There are 15 crystals that contain tin to choose from. We want one with a band gap of 2.7 eV, give or take 0.1 eV. We calculate one candidate at a time with PBE+D3 in CP2K.

The mean atomic mass of each candidate is already known. It is listed below.

| candidate | structure | mean atomic mass (u) |
|---|---|---|
| Si2GeSnSe8 | Pmmm | 73 |
| Ge2SnPb | P3m1 | 118 |
| Mg4SiSnO8 | F-43m | 27 |
| Cd4SiSnO8 | F-43m | 52 |
| AgSn3 | Cu3Au type | 116 |
| InSn2 | P2 | 117 |
| Sn2PbC3 | P3m1 | 80 |
| Sn2Se3S | P-3m1 | 84 |
| SnSiO4 | F-43m | 35 |
| Al2AgSn2Sb | P-6m2 | 87 |
| SnPbO2 | P4mm | 89 |
| SnTe2 | I-42d | 125 |
| GeSn2Pb3 | Imm2 | 155 |
| SiSnC2 | P6_3mc | 43 |
| SnO2 | Fddd | 50 |

Earlier results for crystals that contain tin show a trend. Those with a higher mean atomic mass mostly have a smaller band gap. I used this to choose the next candidate.

1. We start with Ge2SnPb. The result is 0.0 eV.
2. The value is too low, so the next crystal needs a lower mean atomic mass. We try Mg4SiSnO8 (27 u) and get 3.0 eV.
3. From the last two results, a straight line suggests a mean atomic mass near 36 u. We take SnSiO4, whose mean atomic mass is 35 u. The result is 2.7 eV.

This result is within the tolerance, so the search is over. This is the crystal we wanted.